Searching crystals of space group I-4m2 that contain silicon for a crystal of given elastic constant C33

Among 15 crystals of space group I-4m2 that contain silicon, find one with an elastic constant C33 of 346.61 GPa (tolerance 10.00 GPa). Calculations: PBEsol in Quantum ESPRESSO, one candidate per run.

Each candidate's formation energy, from earlier calculations:

| candidate | formation energy (eV/atom) |
|---|---|
| TaSi2C3 | 0.077 |
| ZrSi2SnO8 | -2.697 |
| Ti2SiGeO8 | -2.594 |
| TiSi2SnO8 | -2.531 |
| TiSiO4 | -2.911 |
| ZrSiGeSnO8 | -2.414 |
| LaNbSiGeO8 | -2.580 |
| Si9Sn | 0.061 |
| PdSiGe | -0.017 |
| ZrHfSiGeO8 | -2.943 |
| TiSi2C3 | -0.114 |
| HfNiRuSi2 | -0.772 |
| HfPtRuSi2 | -0.835 |
| SiGeSn2O8 | -1.883 |
| WSi2C3 | 0.252 |

Going by past results for crystals of space group I-4m2 that contain silicon, those with a higher formation energy mostly show a lower elastic constant C33, and the candidate is chosen accordingly.

The first candidate is PdSiGe, with an elastic constant C33 of 137.78 GPa. As the value fell short of the target, LaNbSiGeO8, whose formation energy is lower at -2.580 eV/atom, was calculated next and gave 444.53 GPa. Joining the last two results by a straight line, the target falls at a formation energy of about -1.762 eV/atom. Next is SiGeSn2O8, at -1.883 eV/atom: 424.29 GPa. Since the value is too high, the next candidate is HfPtRuSi2, whose formation energy is higher (-0.835 eV/atom). Result: 378.11 GPa. By a linear estimate the target needs a formation energy of about -0.120 eV/atom. I ran TiSi2C3 (-0.114 eV/atom), the nearest remaining, and got 326.99 GPa. Linear estimate: the target sits at a formation energy near -0.391 eV/atom. Of the remaining candidates, HfNiRuSi2 (-0.772 eV/atom) is closest, giving 349.53 GPa. That is the one, so no further candidates need to be checked.